For Pt2Ru2Si3Ge (Pm), the biaxial strain in the (001) plane is varied until the strain normal to the plane lies within 0.3 % of 1.9 %. The strain normal to the plane at each setting is calculated with PET-OMAD-S in UPET. Runs are available only at -3, -1.5, +1.5 and +3 %.

The search starts at −1.5 %, where the value is 1.3 %.

The current value is too low, and a crystal that is stretched in a plane usually gets thinner across it. This points to −3 % as the next setting. It gives 2.7 %.

The available settings do not reach 1.9 % within the tolerance. It lies between the results for −3 % and −1.5 %, which are neighbours. −1.5 % is nearest, with 1.3 %. By linear interpolation, the target corresponds to about −2.1 %.